Which crystal, of 12 films that contain silicon, reaches an ionisation energy of 4.074 eV, within 0.100 eV? Candidates are calculated singly with PBE in GPAW. Before these calculations, each structure was relaxed with r2SCAN.

Earlier calculations give the band gap of each candidate:

| candidate | crystal structure | film | band gap (eV) |
|---|---|---|---|
| SiGe(11-20) | P-6m2 | 11.7 Å, H-capped | 1.042 |
| SiGeSnN4(010) | P2_1/m | 6.3 Å | 0.697 |
| SiGe3(11-20) | R3m | 7.9 Å, H-capped | 1.293 |
| ZnSiP2(110) | I-42d | 9.5 Å | 1.004 |
| Si3Sn(110) | C2/m | 11.6 Å, H-capped | 1.235 |
| HfSiC2(11-20) | R3m | 9.8 Å | 0.800 |
| SnSiO4(010) | Cmmm | 6.4 Å | 1.727 |
| Si2Ge(100) | Imm2 | 7.8 Å, H-capped | 1.284 |
| Si3Ge(11-20) | R3m | 11.6 Å, H-capped | 0.936 |
| CdSiBi2(110) | I-42d | 11.5 Å | 0.190 |
| SiGeO4(100) | P2_1 | 13.0 Å | 1.377 |
| K2SiF6(110) | Fm-3m | 5.7 Å | 6.796 |

Among films that contain silicon, a larger band gap has mostly gone with a higher ionisation energy in earlier results. The choice follows this trend.

1. First: SiGeO4(100). Result: 6.523 eV.
2. Too high. Next comes CdSiBi2(110), with a smaller band gap of 0.190 eV. Result: 4.131 eV.

This crystal meets the target of 4.074 eV, and the search ends after two runs.